The target is a strain normal to the plane of 0.368 % ± 0.080 % for W3MoSe8 (Imm2). The biaxial strain in the (010) plane is varied, and each setting is evaluated with PBE+D3(BJ) in VASP. No settings other than -2, -1, +1 and +2 % are accessible in the calculations.

At +1 %, the first calculation yielded -0.382 %.

It is known that a crystal that is stretched in a plane usually gets thinner across it. Because the current value is too low, -1 % was chosen next, and it yielded 0.405 %.

At -1 %, the result of 0.405 % satisfies the target of 0.368 %. In total, two runs were needed.

An exact value of 0.368 % would be expected at approximately -0.91 %, by interpolation between the runs.